Among 10 crystals of space group C2/m that contain nitrogen, a crystal with a band gap of 0.99 eV (tolerance 0.06 eV) is sought. Each candidate is calculated separately with LAK in VASP. The geometries are those obtained from an earlier relaxation with PBE.

For guidance, the previously known mean atomic mass of each candidate is listed.

```
candidate	mean atomic mass (u)
HfTiVN3	53.2
YSc2AlN4	32.7
Sc5AlN6	28.0
Ti4NbN5	35.4
TiInN2	47.7
YSc2InN4	43.7
Sc4AlInN6	33.8
YScN2	40.5
YSc2Al3N6	28.7
Zr2Hf3N5	78.8
```

In earlier results for crystals of space group C2/m that contain nitrogen, crystals with a higher mean atomic mass mostly had a smaller band gap, and this is used to direct the search.

For YSc2Al3N6, the first crystal calculated, the band gap comes out as 1.54 eV. The value is too high. YScN2, with its higher mean atomic mass of 40.5 u, is calculated next and yields 0.70 eV. Linear estimate: target at mean atomic mass ≈ 36.4 u. Nearest remaining candidate: Ti4NbN5, mean atomic mass 35.4 u. Result: 0.00 eV. Ti4NbN5 moves the result in the wrong direction. The rule based on mean atomic mass does not hold in this case, and the search is continued. Since the value falls short of the target, the search moves to a lower mean atomic mass. YSc2AlN4, at 32.7 u, gives 1.03 eV. The result agrees with the target of 0.99 eV within the tolerance. This crystal is therefore the one sought, found after four runs.